The question is which of 14 crystals that contain scandium has a band gap of 0.9 eV, within 0.1 eV. The band gap is calculated for one candidate at a time, with RPBE in GPAW 26.7.0. All structures had already been relaxed with PBE. This is a different method from the one used for the values.

The table below lists the mean atomic mass of each candidate. These values are already known.

```
candidate	structure	mean atomic mass (u)
Sc2Te2Se	P-6m2	85
YScGaInN4	Pmm2	47
Sc2GeTe2Se2	Imm2	82
ScTaInC	P3m1	88
Sr2ScNbO6	P4/mmm	41
ScTaInC	P-6m2	88
ScGa2InN4	Pmmm	44
Sc3InO6	Cm	35
YScAlInO6	R3	37
Y2ScInN4	Pmmm	49
Sc2InN3	Immm	41
ScAlN2	Pna2_1	25
Sc5AlN6	P31m	28
ScInSi2O7	C2	30
```

Within crystals that contain scandium, crystals with a higher mean atomic mass mostly show a smaller band gap. This comes from earlier results. It guides which candidate we try. We start with ScGa2InN4. The calculation gives 0.0 eV. The result is too low. The search moves to a lower mean atomic mass. The next candidate is ScInSi2O7, at 30 u. It yields 3.6 eV. The value is too high. We therefore choose a crystal with a higher mean atomic mass. That crystal is Sr2ScNbO6, with 41 u. It gives 0.8 eV. This is within the tolerance of the target. This crystal is the one we were looking for.